Which of 15 crystals that contain selenium has a minimum direct gap of 2.398 eV, within 0.100 eV? To find out, the minimum direct gap is calculated with r2SCAN in VASP, one candidate at a time. All geometries had first been relaxed with PBEsol, a different method from the one used here. The mean atomic mass of every candidate is already known and listed below.

```
candidate     structure  mean atomic mass (u)
Zn6Te5Se           P3m1                  92.4
Mg2Cd4Te3Se3       P3m1                  93.2
Zn3Be2SeS4          R3m                  42.1
CdSeO4           Pmn2_1                  42.6
Zn7Se2S5          I-4m2                  55.4
Cd3SeS2            P31m                  80.1
SnPb2TeSe2         Imm2                 136.4
Zn4SeS3            P3m1                  54.6
MgGaSe2I           P2/m                  75.8
BaMo2Se2O11      Cmc2_1                  41.4
Al2CdSe4            I-4                  68.9
SnPbTeSe            R3m                 133.1
Zn2TeSe           P-4m2                  84.3
Mg6Te3Se2S           Pm                  59.9
ZnCd4Te3Se2        Imm2                 105.6
```

A pattern from earlier results for crystals that contain selenium helps here: those whose mean atomic mass is higher mostly have a minimum direct gap that is smaller.

The first candidate is Zn3Be2SeS4, with a minimum direct gap of 3.443 eV. The value is above the target, so the next choice is MgGaSe2I, with a higher mean atomic mass of 75.8 u, and it gives 1.121 eV. The last two results, taken along a straight line, suggest a mean atomic mass of about 57.3 u. Among the remaining candidates, Zn7Se2S5 with 55.4 u lies closest. Its result is 2.416 eV. The value lies within the tolerance, which makes this crystal the answer to the search.